Which of the films that contain nitrogen has the wanted ionisation energy

The question was which of 9 films that contain nitrogen had an ionisation energy of 4.1 eV, within 0.1 eV. I calculated the ionisation energy for one candidate at a time with PBEsol in Quantum ESPRESSO.

The band gap of each candidate was already known from earlier calculations:

| candidate | crystal structure | film | band gap (eV) |
|---|---|---|---|
| ScGaIn2N4(11-20) | – | 7 Å, Ga at the surface | 1.379 |
| Sc3AlInN5(010) | Imm2 | 9.0 Å | 0.883 |
| Li2SnN2(10-11) | P-3m1 | 7.5 Å | 0.859 |
| Sc2AlN3(010) | C2/c | 9.3 Å | 0.768 |
| Al5AsP2N2(11-20) | R3m | 7.1 Å | 1.311 |
| InN(110) | – | 11 Å, In at the surface | 0.435 |
| Ga2InN3(100) | Cmc2_1 | 5.0 Å | 1.162 |
| AlN(110) | rock salt | 22.9 Å | 1.249 |
| YSc2N3(010) | Immm | 4.6 Å | 0.418 |

Among films that contain nitrogen, earlier results showed band gap and ionisation energy mostly rising together: a larger band gap usually meant a higher ionisation energy. This guided the choice. I started with ScGaIn2N4(11-20), which gave 5.7 eV. The result was above the target, so the next candidate needed a smaller band gap. I chose Li2SnN2(10-11) (0.859 eV), which gave 3.0 eV. Joining the last two results with a straight line gave about 1.071 eV for the band gap needed. I picked Ga2InN3(100) (1.162 eV), the nearest one left, and got 6.0 eV. A linear estimate from the previous two results put the target at a band gap near 0.970 eV. Next was Sc3AlInN5(010), whose band gap of 0.883 eV was the closest left, and it came out at 4.0 eV. The result was within the tolerance, so the search among the crystals ended here after four runs.